Search among crystals of three elements for a given minimum direct gap

We search 10 crystals of three elements for a minimum direct gap of 1.404 eV, within 0.200 eV. One candidate is calculated at a time, with HSE06@PBE in GPAW 26.7.0. The structures used here come from an earlier relaxation with PBEsol. The mean atomic mass is already known for each candidate:

```
candidate  structure  mean atomic mass (u)
Al3GaO6           R3                  24.7
SiGe2Sn        I-42d                  73.0
InTlTe2       I4/mcm                 143.6
ZnSnO2        P2_1/m                  54.0
ZnHgS2            P2                  82.5
MgZnSe2       Pmn2_1                  61.9
GaBO3           R-3c                  25.7
K2PdCl4       P4/mmm                  46.6
SrHfSe3         P4mm                 100.6
Be3CdTe4       P-43m                  81.2
```

In earlier results for crystals of three elements, the mean atomic mass and the minimum direct gap mostly move in opposite directions. A higher mean atomic mass points to a smaller minimum direct gap. This guides the search.

First we calculate Be3CdTe4. The minimum direct gap is 2.521 eV. Above the target, so we move to a higher mean atomic mass. ZnHgS2 has 82.5 u and gives 1.427 eV. This crystal meets the target of 1.404 eV. The search ends here.